# Finding the pressure that gives CaO (rock salt) a desired width of the top valence band

For CaO (rock salt), we searched for the pressure that brings the width of the top valence band to 1.60 eV, allowing a deviation of 0.04 eV, using PBE as implemented in the unnamed plane-wave code. Runs are available at -2, -1, 0, 1.8, 4.2, 9, 18, 30, 45 and 60 GPa and at no other settings.

Our first calculation was done at 0 GPa. It yields 1.16 eV. Since the result is too low and one run alone does not show the direction, a second run followed at 9 GPa. It yields 1.31 eV. A straight line through the last two runs reaches the target at about 26.4 GPa. The nearest available setting is 30 GPa, which gives 1.59 eV. This meets the target of 1.60 eV within the tolerance, which concludes the search.